# Finding a crystal with a given net spin moment per atom among films with (100) faces

The search covers 10 films with (100) faces, with the goal of a net spin moment per atom of 0.531 μB within 0.020 μB. One candidate at a time is calculated with PBE, run in SIESTA 5.4.2. For each candidate, the density of states near the Fermi level has been computed before. The following table lists these values.

```
candidate          crystal structure                     film  DOS within 0.2 eV of the Fermi level (states/eV per atom)
SrCoNiAs2(100)                 I-4m2                    4.0 Å                                                      0.638
MoO2(100)                   P4_2/mnm                    4.7 Å                                                      0.749
AlCoNi3Pt(100)                     –  13 Å, Al at the surface                                                      1.147
Ni2Rh3(100)                     C2/m                    3.8 Å                                                      1.930
Fe2CoNi3(100)                     C2                    8.1 Å                                                      1.015
Mn3Fe3Ge8Pb4(100)                  –   9 Å, Pb at the surface                                                      0.750
CrMoO4(100)                     Cmmm                    6.5 Å                                                      0.546
Ni5Pt(100)                      Cmmm                    7.2 Å                                                      1.729
GaCoAgO3(100)                 Pmn2_1                    4.0 Å                                                      0.399
SrFe2As2(100)                 I4/mmm                    6.0 Å                                                      0.832
```

The search is guided by a trend seen in earlier results for films with (100) faces, where a higher density of states near the Fermi level mostly comes with a larger net spin moment per atom. The search starts with AlCoNi3Pt(100). Its calculated net spin moment per atom is 0.571 μB. As the result exceeds the target, we turn to a crystal with a lower density of states near the Fermi level, namely Fe2CoNi3(100) (1.015 states/eV per atom), which yields 1.551 μB. Against the rule of thumb, Fe2CoNi3(100) gave a value further from the target. The density of states near the Fermi level alone does not decide the outcome, and the search goes on. As the result exceeds the target, we turn to a crystal with a lower density of states near the Fermi level, namely GaCoAgO3(100) (0.399 states/eV per atom), which yields 0.523 μB. The value of 0.523 μB for GaCoAgO3(100) satisfies the target of 0.531 μB, and the search is complete after three runs.